# Matching the ionisation energy of C (diamond) to a goal through the thickness of a hydrogen-capped film with (110) faces

Using PBE+D3(BJ) in CP2K, we look for the thickness of a hydrogen-capped film with (110) faces that brings the ionisation energy of C (diamond) to 2.807 eV, with a tolerance of 0.010 eV. The crystal structures had been relaxed beforehand with PBEsol. The available settings are limited to 5, 10.1, 15.1 and 20.1 Å.

At 5 Å, the first calculation yields 3.342 eV. The first run already used a setting at one end of the range, and its result came out too high. That leaves only the settings on one side, so the next run uses 10.1 Å, which gives 2.900 eV.

The step was in the right direction, so we keep going and run at 20.1 Å. The result is 2.776 eV. The target lies between the results at 10.1 Å and 20.1 Å, so we try 15.1 Å, which lies between them. It gives 2.808 eV. The result falls within the tolerance, so the search is finished after four runs.